A search of crystals of space group C2/m that contain chlorine for a given band gap

The target is a band gap of 2.854 eV, within 0.100 eV. The candidates are 12 crystals of space group C2/m that contain chlorine. They are calculated one after the other with PBE+D3(BJ) in GPAW. The table lists the formation energy of each candidate from earlier calculations.

| candidate | formation energy (eV/atom) |
|---|---|
| GaAgCl4 | −0.9440 |
| ZnCdCl4 | −1.1949 |
| Bi4AsTe4Cl | −0.2523 |
| GaCl3 | −1.2258 |
| Cd3Bi2S2Cl8 | −0.9900 |
| InAgCl4 | −0.9810 |
| AlAuCl4 | −0.9977 |
| NbSbCl8 | −1.0183 |
| MgZnCl4 | −1.6097 |
| Zr2Cd2P3Cl3 | −0.8051 |
| InCuCl4 | −0.9225 |
| LiBiCl4 | −1.3707 |

Among crystals of space group C2/m that contain chlorine, those with a higher formation energy mostly have a smaller band gap. We use this trend to choose the next candidate.

The first candidate is Cd3Bi2S2Cl8. Its band gap comes out at 2.711 eV. The result is below the target, so we pick a crystal with a lower formation energy. This is NbSbCl8, with −1.0183 eV/atom. It yields 0.000 eV. With NbSbCl8, the value went the wrong way. The formation energy alone does not decide the outcome. We go on. Since the result is too low, the next choice is MgZnCl4, with a lower formation energy of −1.6097 eV/atom. The calculation gives 4.397 eV. By a linear estimate, the target corresponds to a formation energy of about −1.4022 eV/atom. Among those left, LiBiCl4 (−1.3707 eV/atom) is closest. The calculation gives 2.808 eV. Its result meets the target of 2.854 eV. This crystal is the answer.